## Which of the crystals that contain germanium has the required elastic constant C11

We seek, among 11 crystals that contain germanium, a crystal whose elastic constant C11 is 158.5 GPa to within 7.0 GPa. Each candidate is calculated in turn using MACE-MPA-0 in MACE.

From earlier calculations, the candidates have the following volume per atom:

```
candidate              structure  volume per atom (Å³)
Zn2Cd2Ge3SnO12                R3                 11.55
CoNiRuGe6                   P3m1                 16.07
Ge3Sn3N8                    R-3m                 11.82
GaCo3Ge2                  P6/mmm                 13.93
Si5GeC4                    I-4m2                 12.16
Ni2AuGe                  Heusler                 13.53
BeGeAsP                      R3m                 18.90
LuGaGe                     P-6m2                 19.64
NiRuSiGe                    P4mm                 12.66
TiCoSi2Ge2                   R3m                 15.51
SrGeO3          cubic perovskite                 11.45
```

Among crystals that contain germanium, a larger volume per atom mostly goes with a lower elastic constant C11, according to earlier results. The search uses this rule.

We begin with GaCo3Ge2 and obtain 269.2 GPa. This result is too high. A crystal with a larger volume per atom is tried next. That is BeGeAsP, with a volume per atom of 18.90 Å³. It gives 136.1 GPa. The result falls short of the target. We therefore choose CoNiRuGe6, whose volume per atom is smaller (16.07 Å³), and obtain 155.3 GPa. The result meets the target of 158.5 GPa, so this is the crystal that was looked for.